Using PBE in VASP, I searched for the strain along [001] under uniaxial stress at which SiO2 (P4_2/mnm) has a band gap of 5.151 eV, with a tolerance of 0.020 eV. Only a fixed set of settings was available for the calculations, namely -1, 0, +1 and +2 %, so the answer has to be one of these.

A first run was made at 0 %, and the result is 5.013 eV. This is too low. One result is not enough to tell which way to move, so a second run was done at +1 %, and it gives 4.883 eV.

The last two runs, joined by a straight line, point to about -1.1 %. At -1 %, the closest setting to that, the value is 5.143 eV. The result is within the tolerance of the target, so the search finished after three runs.